The question here is which biaxial strain in the (10-10) plane gives AlAgS2 (P3m1) a maximum zone-centre phonon frequency without LO shift of 447.1 cm⁻¹, within 0.5 cm⁻¹. It is answered by a series of PBEsol calculations in VASP. Calculations are available only at the settings -1, -0.5, 0, +0.5 and +1 %.

The initial run is made at 0 % and gives 444.9 cm⁻¹. Since the result is too low and its dependence on the setting is not yet known, a second calculation is made at +0.5 %, giving 442.6 cm⁻¹. A linear estimate from the last two results places the target near −0.48 %. The closest setting that can be used is −0.5 %, and it yields 447.4 cm⁻¹. Since this value is within the tolerance of the target value, no further runs are needed.